## Finding a target maximum zone-centre phonon frequency without LO shift among crystals that contain titanium

Among 13 crystals that contain titanium, we look for a maximum zone-centre phonon frequency without LO shift of 588.5 cm⁻¹, within 20.0 cm⁻¹. Calculations with PET-OMAD-S in UPET 0.3.1 test the candidates one after another. The mean atomic mass of each candidate is already known:

| candidate | structure | mean atomic mass (u) |
|---|---|---|
| K4TiSe4 | P-43m | 57.79 |
| TiWN | P4/nmm | 81.90 |
| ZrHfTiN3 | I4mm | 59.93 |
| HfTi2N3 | Immm | 52.71 |
| Ca2TiNbSe6 | P-3m1 | 69.48 |
| TiVRe | Imma | 95.01 |
| Ti2SiC | P2_1/m | 33.96 |
| TiTaNbRu3 | Amm2 | 104.16 |
| TiPd2PtGe2 | P2/m | 100.17 |
| TiCuPtW | P4mm | 122.58 |
| TiNbC2 | P-6m2 | 41.20 |
| TiMoN2 | R-3m | 42.96 |
| TiNb4VN6 | Pmm2 | 46.21 |

Earlier results for crystals that contain titanium show a trend. Those with a higher mean atomic mass mostly have a lower maximum zone-centre phonon frequency without LO shift. This guides the choice. For K4TiSe4, the first candidate, the calculation gives 332.7 cm⁻¹. That is too low. So a crystal with a lower mean atomic mass comes next: Ti2SiC, whose mean atomic mass is 33.96 u. It gives 655.7 cm⁻¹. By a straight line through the last two points, the target needs a mean atomic mass near 38.92 u. TiNbC2 is closest, at 41.20 u, and gives 618.1 cm⁻¹. A straight line through the last two results puts the target at a mean atomic mass of about 46.90 u. Of those left, TiNb4VN6 comes nearest, at 46.21 u. It gives 612.9 cm⁻¹. That is too high. So a crystal with a higher mean atomic mass comes next: HfTi2N3, whose mean atomic mass is 52.71 u. It gives 590.0 cm⁻¹. That is close enough to 588.5 cm⁻¹. The search ends after five runs.